Search among crystals that contain oxygen for a given volume per atom

This entry records a search among 16 crystals that contain oxygen for one with a volume per atom of 9.2 Å³, to within 0.6 Å³. Candidates are calculated one after another using PBE in VASP.

The mean atomic mass is already known for every candidate and is listed below.

```
candidate  structure  mean atomic mass (u)
ZrPbO4        P6/mmm                 60.40
NiGe3O4         P4mm                 42.57
Eu2O3          P-3m1                 70.38
MgZn4O         I-42m                 50.30
Al2O3           Immm                 20.39
Al2O5           Pmmn                 19.14
MgBe2Te2O     P4/mmm                 52.25
GeSb3O2         P4mm                 78.32
Ti4N3O         Pm-3m                 31.19
Sn2Bi2O         C222                134.28
Na2SrO2        P-3m1                 33.12
Hf3OF3         Pm-3m                 86.92
MgO           P6_222                 20.15
TaO           P4/mmm                 98.47
HfSiO4         I-42m                 45.10
SbTe2O         P-6m2                 98.24
```

Earlier results for crystals that contain oxygen show that those with a higher mean atomic mass mostly have a larger volume per atom. This trend guides the choice of candidates here. The first calculation, for Hf3OF3, yielded 14.2 Å³. Too high. Following the rule of thumb, ZrPbO4 was chosen next for its lower mean atomic mass of 60.40 u, and it gave 12.1 Å³. Drawing a straight line through the previous two results pointed to a mean atomic mass of about 23.78 u. Among those left, Al2O3 (20.39 u) was closest. Its result was 9.2 Å³. The result matches the target of 9.2 Å³, so this is the crystal that was looked for. The search took three runs.